## Adjustment of the strain normal to the plane of Ag3AsO3 (R3c) by variation of the biaxial strain in the (0001) plane

For Ag3AsO3 (R3c), the biaxial strain in the (0001) plane is to be found at which the strain normal to the plane comes to 2.400 %, with a tolerance of 0.200 %. The runs are done with PBEsol in VASP. Only the settings -2, -1, +1 and +2 % can be used for the runs.

First, +1 % is tried. This gives −1.048 %.

Because a crystal that is stretched in a plane usually gets thinner across it, a value that is too low indicates on which side the next setting should lie. The setting −2 % was taken and yielded 2.287 %. Since the tolerance is satisfied, the search stops at this point, after two runs.